**NaS (P6_3/mmc): adjusting biaxial strain in the (0001) plane to obtain a required band gap**

This brief records a search for the biaxial strain in the (0001) plane that brings the band gap of NaS (P6_3/mmc) to 2.88 eV, to within 0.01 eV, using GLLB-SC as implemented in GPAW 26.7.0. The geometries were not optimised in these runs but taken from relaxations performed with r2SCAN. The runs were restricted to 0, +1, +2 and +3 %, and no other settings can be evaluated.

At 0 %, the initial calculation yields 2.81 eV. An extreme setting was used for the first run, and the resulting value fell short of the target. The remaining settings all lie on one side of it. Of these, +2 % came next and gave 2.95 eV.

From the last two runs, a linear estimate puts the target at approximately +1.0 %. The nearest setting that can be used is +1 %, which gives 2.88 eV. The target is thereby reached within the tolerance, which ends the search after a total of three runs.